Aim: find the biaxial strain in the (001) plane at which AmO2 (fluorite) has a maximum zone-centre phonon frequency without LO shift of 448.6 cm⁻¹, within 0.9 cm⁻¹. The runs use PBEsol in the unnamed code. We can run at 0, +0.75, +1.5 and +2.25 % and at no other settings.

We begin at 0 %, which gives 435.9 cm⁻¹.

Value too low on the first run, at the limit of the range. With only one side left to try, +1.5 % is the obvious next step. It returns 446.7 cm⁻¹.

Going the right way, though not yet far enough. At +2.25 % the result is 451.3 cm⁻¹.

Neither +1.5 % nor +2.25 % is close enough, although 448.6 cm⁻¹ lies between their results and no setting exists in between. The nearer of the two is +1.5 %, at 446.7 cm⁻¹. A linear estimate gives roughly +1.81 % for the target.